Which of 10 crystals that contain selenium has an effective hole mass of 0.336 mₑ, within 0.010 mₑ? The effective hole mass is calculated with rSCAN in VASP, one candidate at a time.

Values of minimum direct gap for all candidates are available from previous calculations:

```
candidate,structure,minimum direct gap (eV)
MgZnSeS,P3m1,2.490
Sc2SeO2,I4/mmm,2.450
ZrHfPb2Se6,Cm,1.612
Tl3AsSe3,R3m,0.983
Cd5Se4S,R3m,1.002
ZnSe,zinc blende,1.843
CaZnSeS,P3m1,2.273
MgCd4Se5,I-4m2,1.330
CaZnSe2,P3m1,1.837
ZrHfSe2O2,Pmm2,1.044
```

In earlier results for crystals that contain selenium, the effective hole mass is mostly larger when the minimum direct gap is larger. This relation is used to select the next candidate. For CaZnSeS, the first candidate, the effective hole mass comes out as 0.550 mₑ. Since the value exceeds the target, a crystal with a smaller minimum direct gap is chosen next. This is MgCd4Se5, at 1.330 eV, which gives 0.317 mₑ. Since the value falls short of the target, a crystal with a larger minimum direct gap is chosen next. This is ZrHfPb2Se6, at 1.612 eV, which gives 0.466 mₑ. Outcome of the screening: no match. Expected range of minimum direct gap, from the results and the search rule: 1.330 eV to 1.612 eV. Untried candidates in that range: none. Closest computed value: 0.317 mₑ, for MgCd4Se5.